At which biaxial strain in the (0001) plane does the mean nearest-neighbour distance of Ni6Cu2AuSn3 (P-3m1) reach 2.5284 Å? A deviation of 0.0020 Å is allowed. The runs use PBEsol in VASP. The settings at which a calculation may be performed are restricted to -1, 0, +1 and +2 %.

A first calculation at 0 % gives 2.5405 Å.

This is too high. One run does not show which way to go. So the second run is at +1 %. It gives 2.5322 Å.

The result came closer to the target. The next run moves further, to +2 %. It yields 2.5226 Å.

No setting meets the target of 2.5284 Å. The target lies between the results for +1 % and +2 %. These two settings are neighbours. Neither result is within the tolerance. The closest is +1 %, at 2.5322 Å. A straight line between the two results reaches 2.5284 Å at about +1.4 %.